### Selecting a crystal by Young's modulus from crystals of two elements

Candidates come from a set of 14 crystals of two elements, and PET-OMAD-S calculations in UPET give the Young's modulus of each in turn until one reaches 268.2 GPa, within 9.0 GPa. The table below collects the mean nearest-neighbour distance of the candidates from earlier calculations.

```
candidate            mean nearest-neighbour distance (Å)
MoO3 (ReO3 type)                                   1.896
LiPt (WC type)                                     2.622
Sb4C3 (R-3m)                                       2.254
BeO (rock salt)                                    1.811
MgZn2 (cubic Laves)                                2.711
IrO2 (rutile)                                      1.953
CaTe (rock salt)                                   3.146
LaTe (rock salt)                                   3.195
HfCu (CsCl type)                                   2.769
GaAs (zinc blende)                                 2.453
Ag3Bi (Cu3Au type)                                 3.026
MgBe7 (P-6m2)                                      2.274
TaP (WC type)                                      2.519
ScPt2 (cubic Laves)                                2.775
```

Among crystals of two elements, a larger mean nearest-neighbour distance mostly goes with a lower Young's modulus, according to earlier results. The search uses this to choose among the candidates.

1. A calculation on ScPt2 opens the search and returns 229.3 GPa.
2. The result lies below the target. We move to a smaller mean nearest-neighbour distance and take LiPt (2.622 Å), which yields 164.3 GPa.
3. Contrary to the rule of thumb, LiPt lands further from the target, which shows that the mean nearest-neighbour distance is not the only factor. We continue. Since the value is too low, the next choice is Sb4C3, with a smaller mean nearest-neighbour distance of 2.254 Å. The calculation returns 84.4 GPa.
4. For Sb4C3, the rule of thumb fails: the result moves away from the target. The mean nearest-neighbour distance is therefore only a rough guide, and we keep searching. Since the value is too low, the next choice is BeO, with a smaller mean nearest-neighbour distance of 1.811 Å. The calculation returns 329.7 GPa.
5. A straight line through the last two results puts the target at a mean nearest-neighbour distance of about 1.922 Å. Of the remaining candidates, MoO3 comes nearest (1.896 Å) and gives 293.4 GPa.
6. The last two results suggest, by a linear estimate, a mean nearest-neighbour distance of about 1.955 Å, so the next candidate is IrO2 (1.953 Å). Its result is 269.3 GPa.

This meets the target of 268.2 GPa, and the search stops after six runs.